### Picking out one of the crystals of the NiAs type by its density

So here's the problem: of 13 crystals of the NiAs type, which one has a density of 8.0 g/cm³, to within 0.3 g/cm³? We'll compute the density one candidate at a time, with PET-OMat-S in UPET.

The table gives the mean atomic mass for each candidate, which we have already.

| candidate | mean atomic mass (u) |
|---|---|
| NaS | 27.5 |
| TiS | 40.0 |
| InSe | 96.9 |
| AuBi | 203.0 |
| MnAs | 64.9 |
| NiSb | 90.2 |
| CuBi | 136.3 |
| MnSb | 88.3 |
| NiSe | 68.8 |
| GaSb | 95.7 |
| SnBi | 163.8 |
| IrSn | 155.5 |
| CoSe | 69.0 |

We can lean on what is known for crystals of the NiAs type. There, those with a higher mean atomic mass have mostly shown a higher density, and this guides the choice.

So we try IrSn first, and the density is 13.0 g/cm³. Since that's too high, we look for a lower mean atomic mass. For NiSe the mean atomic mass is 68.8 u, and the result is 7.4 g/cm³. The linear estimate says a mean atomic mass of about 78.1 u. The best match left is CoSe, with 69.0 u, and it comes out at 7.8 g/cm³. So this crystal is the match, and the search ends after three runs.